# Setting the band gap of BaSrTi2O6 (P4/mmm) by varying the biaxial strain in the (110) plane

We determine the biaxial strain in the (110) plane at which BaSrTi2O6 (P4/mmm) has a band gap of 1.70 eV. The tolerance is 0.01 eV. Calculations use PBEsol as implemented in VASP. Calculations are available only at 0, +1.2, +2.4 and +3.6 %.

We begin with 0 %, which gives 1.76 eV. A value that is too high results from the first, extreme setting. Only the settings on one side stay in play. +2.4 % follows and gives 1.64 eV. Fitting a straight line to the last two points gives roughly +1.2 %. The nearest setting we can use is +1.2 %. It returns 1.70 eV. The search is complete after three runs, as this result lies within the tolerance.